Finding the biaxial strain in the (0001) plane that gives ZnIr2Si2 (P-3m1) the wanted volume per atom

At what biaxial strain in the (0001) plane does the volume per atom of ZnIr2Si2 (P-3m1) come to 14.717 Å³ (within 0.008 Å³)? To find out, we ran PET-MAD-S 1.6 calculations in UPET. Runs can only be done at the following settings: 0, +0.5, +1 and +1.5 %.

Starting at 0 %, we get 14.611 Å³.
The value so far is too low. Since stretching a crystal usually gives it more volume, the next setting to try is +1 %, and it gives 14.718 Å³.
With that, the result is inside the tolerance and no further runs are needed.